Which biaxial strain in the (0001) plane gives Sc2GeSb2Se7 (P-3m1) a strain normal to the plane of 1.11 %, within 0.10 %? This is found by calculation, with rev-vdW-DF2 in VASP. Calculations are limited to -1.5, -0.75, +0.75 and +1.5 %.

Starting at +1.5 %, the value comes out at −1.17 %. So far the result is too low. It is known that a crystal that is stretched in a plane usually gets thinner across it. The search therefore moves to +0.75 %, which gives −0.58 %. A straight line through the two latest points meets the target at roughly −1.40 %. Next is −1.5 %, the nearest available, giving 1.14 %. This lies close enough to the target of 1.11 %, and the search stops after three runs.

Each run is listed below in the order it was done.

```
strain (%),normal strain (%)
1.5,-1.17
0.75,-0.58
-1.5,1.14
```